**Screening crystals of space group Pmm2 that contain phosphorus for a wanted formation energy**

We have 10 crystals of space group Pmm2 that contain phosphorus and want the one whose formation energy is -0.384 eV/atom, within 0.010 eV/atom. Each candidate gets its own r2SCAN calculation in the unnamed code, one after another.

From earlier calculations we already know the volume per atom of each candidate, which is listed here:

```
candidate       volume per atom (Å³)
GaIn5SbP5                     26.180
GaIn5AsP5                     25.216
AlGa3Sb3P                     26.595
In3Sb2P                       31.828
Al2Ga4AsP5                    20.743
Al3InAsP3                     22.322
In3As2P                       27.543
AlGa3As3P                     22.150
GaInAsP                       24.173
Ga3In3Sb2As2P2                26.623
```

For crystals of space group Pmm2 that contain phosphorus, earlier results show that the volume per atom and the formation energy mostly rise together, with a larger volume per atom going along with a higher formation energy, and that guides the search.

1. Our first pick is Al3InAsP3. It comes out at -0.614 eV/atom.
2. We're below the target, so we pick In3As2P, whose volume per atom of 27.543 Å³ is larger. That gives -0.381 eV/atom.

With that result, close to -0.384 eV/atom, this crystal is the one the search was looking for.